The task is to find the strain along [1-100] under uniaxial stress that brings the transverse strain of Li2MnN2 (P-3m1) to 0.271 %. A deviation of up to 0.050 % is accepted. We use PBEsol in the unnamed plane-wave code. We can compute results at -1.5, -0.75, +0.75 and +1.5 %, and at no other setting.

We start at +0.75 %. The result is −0.247 %. The current result is too low. Because a crystal that is stretched in one direction usually shrinks across it, the search turned to −1.5 %, which gave 0.505 %. A linear estimate from the last two runs points to about −0.80 %. We run the closest setting, −0.75 %, and get 0.237 %. This is close enough to the target of 0.271 %. The search stops here.